**Locating the shear strain between [001] and [110] that yields a desired mean nearest-neighbour distance for Ta (bcc)**

Using UPET with PET-MAD-S 1.6, we search for the shear strain between [001] and [110] that brings the mean nearest-neighbour distance of Ta (bcc) to 2.8673 Å within 0.0020 Å. Runs can be carried out only at 0, +1.12, +2.25 and +3.38 %, with no intermediate settings.

Starting from +3.38 %, the calculation gives 2.8206 Å. The opening run at the edge of the range produced a value that is too low. With one side excluded, the search continues at +1.12 %, which yields 2.8511 Å.

A linear estimate from the last two points places the target near −0.1 %. We run the closest setting, 0 %, and obtain 2.8664 Å. This lies within the tolerance, and the search ends after three runs.